### Searching crystals of space group Imm2 for a given formation energy

Which of these 10 crystals of space group Imm2 has a formation energy of −1.0937 eV/atom, within 0.0600 eV/atom? We find out by calculating one candidate after another with PBEsol in VASP 6.6.1.

Known mean nearest-neighbour distances of the candidates, from earlier calculations:

```
candidate,mean nearest-neighbour distance (Å)
HfTiCrN3,2.0899
Nb2SnS,2.5586
PtReTe2S2,2.4569
MgZn2Se2S,2.4137
ZrHfNb2W2,2.8482
GeBi2Te2Se2,2.7654
LuScAl2O6,1.9312
Si3Sn7,2.7574
GeSb2Te3Se,2.7795
Al2Ga3Sb3P2,2.4591
```

Earlier results on crystals of space group Imm2 link the two properties. Where the mean nearest-neighbour distance is larger, the formation energy is mostly higher as well, and this guides which candidate to try.

The first run, for PtReTe2S2, gives −0.2555 eV/atom.

The result is above the target, so we move to a smaller mean nearest-neighbour distance. HfTiCrN3 has 2.0899 Å and gives −1.4827 eV/atom.

Too low. So next a crystal with a larger mean nearest-neighbour distance: MgZn2Se2S, whose mean nearest-neighbour distance is 2.4137 Å. It gives −0.8909 eV/atom.

So this is where the search stops. Going by the results so far and the rule we used to pick candidates, the crystal we want should have a mean nearest-neighbour distance between 2.0899 Å and 2.4137 Å. None of the untried candidates falls in that range. The closest we got was MgZn2Se2S's, at −0.8909 eV/atom.